The question was at which pressure the lattice parameter b of ZnSnO2 (Pm) reached 3.2209 Å, within 0.0060 Å. I answered it with calculations using LDA in CP2K. Runs were possible at 0, 2, 4 and 6 GPa and at no other settings.

At 2 GPa, the first result was 3.2986 Å.

With the result too high, I used the fact that pressure usually shortens the lattice parameters to pick the side of the next step. 4 GPa gave 3.2580 Å.

From a linear estimate based on the last two runs, the target lay at about 5.8 GPa. I used 6 GPa, the nearest setting available, and got 3.2237 Å.

With that run inside the tolerance, the search was complete after three runs.

The runs described above, in the order they were made, were as follows:

```
pressure (GPa)   b (Å)
2               3.2986
4               3.2580
6               3.2237
```